Using LAK in VASP, we search 14 crystals that contain nitrogen for one with a band gap of 4.727 eV, allowing a deviation of 0.100 eV. Candidates are calculated one at a time. We start from the mean nearest-neighbour distance of each candidate, which earlier calculations have already provided:

```
candidate  structure  mean nearest-neighbour distance (Å)
Sr3SbN         Pm-3m                                2.834
YSc2Ga2N5        R3m                                2.233
Ta3CN2           R32                                2.256
Mg2PN3        Cmc2_1                                1.780
Al2PN         P4/mmm                                2.301
Ti2CN         P4/mmm                                2.158
TiAl3N4        P-43m                                1.921
ZrMoN2         P-6m2                                2.212
ScN          WC type                                2.296
Sc3AlN4        P-43m                                2.014
ZnSnN2        Pmc2_1                                2.074
AlBPN         Pmc2_1                                1.786
YAlIn2N4          Cm                                2.048
TaNbN2         P-6m2                                2.248
```

Earlier results for crystals that contain nitrogen show that those with a larger mean nearest-neighbour distance mostly have a smaller band gap. We use this to guide the choice of the next candidate. The first candidate is AlBPN, with a band gap of 1.545 eV. That is too low. Moving to a smaller mean nearest-neighbour distance, we take Mg2PN3, whose mean nearest-neighbour distance is 1.780 Å. Its result is 4.681 eV. The search ends here, as this crystal matches what we were looking for.